The question here is at which biaxial strain in the (001) plane the volume per atom of GeSn (Pmna) reaches 29.398 Å³, within 0.020 Å³. Calculations with WC in SIESTA answer it. Since the calculations can only be done at -0.5, 0, +0.5 and +1 %, the question really comes down to which of these settings gets closest.

Starting at 0 %, the value is 29.105 Å³. The current result is too low, and stretching a crystal usually gives it more volume. Putting those two together, the next setting to try was +1 %. It gave 29.411 Å³.

This is close enough to the target of 29.398 Å³, and the search ends after two runs. Exactly 29.398 Å³ would lie at about +0.958 %, judging by interpolation between the runs.